To find which of 11 crystals of three elements reached an effective hole mass of 2.33 mₑ, within 0.09 mₑ, candidates were calculated singly with WC in SIESTA.

For each candidate, the band gap was known from previous calculations. These values are collected in the following table.

```
candidate         structure  band gap (eV)
MgHgTe2                P3m1          0.478
SnC2O6                   C2          2.383
KClO3                   R3m          4.507
MgNi2O3               P-3m1          0.399
Al3InP4                 R3m          1.058
InAlN2                 R-3m          1.737
BaAg2O2            I4_1/amd          1.716
GaAlAs2                  Cm          1.052
LiCu7O4                P2/m          0.861
Na4HgSb2               R-3m          0.706
CaSiO3     cubic perovskite          3.673
```

Previous calculations on crystals of three elements had shown a tendency for the effective hole mass to be larger when the band gap was larger. That tendency guided which candidate came next.

MgNi2O3 was calculated first. Its effective hole mass came to 1.38 mₑ. Too low, and the search moved to a larger band gap, choosing InAlN2 (1.737 eV), which gave 0.68 mₑ. With InAlN2, the result drifted away from the target, showing that the band gap was not the whole story. The search carried on. Since the value was below the target, CaSiO3 was tried next, with a larger band gap of 3.673 eV. The result was 0.85 mₑ. The result fell short, so a crystal with a larger band gap came next. KClO3, at 4.507 eV, gave 2.40 mₑ. This was the crystal in question, since its value lay within the tolerance of the target.